Among 8 crystals that contain oxygen, we seek an effective hole mass of 0.4 mₑ, allowing a deviation of 0.1 mₑ. Calculations with MS2 in GPAW 26.7.0 proceed one candidate at a time.

For each candidate, the minimum direct gap is already known from previous calculations. The table collects these values.

<table>
<tr><th>candidate</th><th>minimum direct gap (eV)</th></tr>
<tr><td>GeO2 (P4_12_12)</td><td>3.66</td></tr>
<tr><td>PbZrO3 (cubic perovskite)</td><td>2.40</td></tr>
<tr><td>CaTiSO2 (P4/mmm)</td><td>1.64</td></tr>
<tr><td>TiPbSO2 (P4/mmm)</td><td>0.37</td></tr>
<tr><td>InBO3 (R-3c)</td><td>3.73</td></tr>
<tr><td>Y2ScAlO6 (P-6m2)</td><td>3.55</td></tr>
<tr><td>HfSnO3 (cubic perovskite)</td><td>1.74</td></tr>
<tr><td>NaCNO (R3m)</td><td>4.99</td></tr>
</table>

The choice of candidates draws on earlier results for crystals that contain oxygen: within this group, a larger effective hole mass mostly accompanies a larger minimum direct gap.

The first candidate is Y2ScAlO6, and its effective hole mass comes out as 1.4 mₑ. Since the result exceeds the target, the next candidate has a smaller minimum direct gap. We take HfSnO3 (1.74 eV) and find 0.4 mₑ. This crystal matches the target 0.4 mₑ and ends the search after two runs.